## Finding the biaxial strain in the (100) plane that gives W4Te3Se5 (Cm) a chosen density

For W4Te3Se5 (Cm), we look for the biaxial strain in the (100) plane that gives a density of 9.50 g/cm³ within 0.02 g/cm³. The density is calculated with PBE+D3(BJ), using VASP 6.6.1. The available settings are 0, +0.8, +1.6 and +2.4 %. Values between them cannot be run.

Run 1 is at 0 % and gives 9.69 g/cm³. The next run uses +1.6 % and gives 9.45 g/cm³. This choice follows from two facts: the value so far is too high, and stretching a crystal usually lowers its density. The target is between what 0 % and +1.6 % give. The next setting, +0.8 %, lies between them and gives 9.57 g/cm³. The search ends without a match. The target of 9.50 g/cm³ lies between the results for the neighbouring settings +0.8 % and +1.6 %, but neither result is within the tolerance. The closer of the two is +1.6 %, with 9.45 g/cm³. A straight line between the two results reaches the target at about +1.27 %.